Question: at which biaxial strain in the (001) plane does Si3GeO8 (Cmmm) reach a density of 4.534 g/cm³, to within 0.007 g/cm³? The answer comes from rigid-ion Morse calculations run in LAMMPS 22 Jul 2025. Keep in mind that results exist only at 0, +0.8, +1.6 and +2.4 %.

We start at +2.4 %, which gives 4.437 g/cm³. The value so far is too low. Since stretching a crystal usually lowers its density, the next setting to try is +1.6 %, which gives 4.484 g/cm³. The last two points, joined by a straight line, hit the target at about +0.75 %. At +0.8 %, the nearest setting on offer, the result is 4.531 g/cm³. This is close enough to the target of 4.534 g/cm³, and the search ends after three runs.